# Target longitudinal speed of sound: a search across crystals of three elements

Among 11 crystals of three elements, I searched for one whose longitudinal speed of sound equals 2.93 km/s to within 0.10 km/s, using PET-OMAD-S calculations in UPET, one candidate at a time.

I used the already known mean atomic masses of the candidates, collected in the following table.

| candidate | mean atomic mass (u) |
|---|---|
| ScBO3 (R-3c) | 21 |
| MgPb2S3 (P-3m1) | 89 |
| TaNbN2 (Amm2) | 75 |
| Hf3NbB8 (P6/mmm) | 60 |
| Sn2SbI (P-6m2) | 122 |
| Sc2TeS2 (Immm) | 56 |
| Sr2TeS (P4/mmm) | 84 |
| CdHgS2 (P6_3mc) | 94 |
| HfSnS4 (P2_1) | 71 |
| AlCuAg2 (P4/mmm) | 77 |
| WSiC2 (P3m1) | 59 |

I picked the next candidate using a trend seen in earlier results for crystals of three elements, where those with a higher mean atomic mass mostly have a lower longitudinal speed of sound.

Starting with Sr2TeS, I obtain 4.27 km/s.

Because this is too high, I picked CdHgS2 next, with a higher mean atomic mass (94 u). The calculation yields 3.57 km/s.

Since the result exceeds the target, the next candidate has a higher mean atomic mass. I took Sn2SbI (122 u) and obtained 2.99 km/s.

With this result, the crystal meets the target value 2.93 km/s, and no further candidates were needed.